# Biaxial strain in the (010) plane needed for a chosen volume per atom in PbCl2 (Pnma)

For PbCl2 (Pnma), we look for the biaxial strain in the (010) plane that brings the volume per atom to 25.755 Å³, to within 0.040 Å³, using PBEsol calculations in GPAW 26.7.0. Runs can be done only at 0, +0.75, +1.5 and +2.25 %, and at no other settings.

The search opens with a run at 0 %. The result is 25.434 Å³. So far the result is too low, and stretching a crystal usually gives it more volume. That points to +1.5 %, and the run there gives 25.834 Å³.

The results at 0 % and +1.5 % bracket the target. A run at +0.75 %, between them, gives 25.629 Å³. The search ends without a match. The target of 25.755 Å³ falls between the results for the neighbouring settings +0.75 % and +1.5 %, and both miss the tolerance. +1.5 % comes closest with 25.834 Å³. Interpolating linearly puts the target at roughly +1.21 %.